## Selecting one of the crystals of space group R-3m by its linear thermal expansion coefficient at 300 K

Among 14 crystals of space group R-3m, we seek one whose linear thermal expansion coefficient at 300 K is 5.25 ×10⁻⁶/K, to within 0.60 ×10⁻⁶/K. Each candidate is calculated in turn with PBEsol, using VASP.

For each candidate, the Debye temperature has already been calculated. The table gives these values.

```
candidate  elastic Debye temperature (K)
CdCN2                             319.69
Ta2NbB6                           722.12
NaCoO2                            672.21
As                                305.28
NaBiSe2                           211.28
Ti2AlB6                          1173.88
NaScSe2                           311.88
Rh                                462.86
CoPtO2                            470.11
Y2ScAlN4                          674.64
GaAlN2                            876.75
KLaO2                             355.61
KScO2                             602.93
Ca2PCl                            352.03
```

Since earlier results for crystals of space group R-3m show that a higher Debye temperature mostly accompanies a smaller linear thermal expansion coefficient at 300 K, we let the Debye temperature guide the choice.

The first candidate is Y2ScAlN4. Its linear thermal expansion coefficient at 300 K comes out as 9.46 ×10⁻⁶/K. Too high a value calls for a higher Debye temperature. The next candidate is GaAlN2, at 876.75 K, and it yields 8.81 ×10⁻⁶/K. This is too high, so a crystal with a higher Debye temperature is taken next: Ti2AlB6, with a Debye temperature of 1173.88 K. It gives 5.84 ×10⁻⁶/K. The value is within the tolerance of the target, and this crystal is the one sought.